**Tuning the in-plane stress of MgI2O6 (P3) by biaxial strain in the (0001) plane**

Target: an in-plane stress of -0.9 GPa for MgI2O6 (P3), within 0.2 GPa. Parameter: biaxial strain in the (0001) plane. Method: PBE+D3(BJ) in VASP 6.6.1. Permitted settings for the runs: -1.6, -0.8, +0.8 and +1.6 %.

The search starts at -1.6 %, with a result of -1.9 GPa.

Given that the present value is too low and that more stretching needs more tensile stress, the appropriate next setting is -0.8 %. It gives -0.9 GPa.

This is within the tolerance, and the search ends.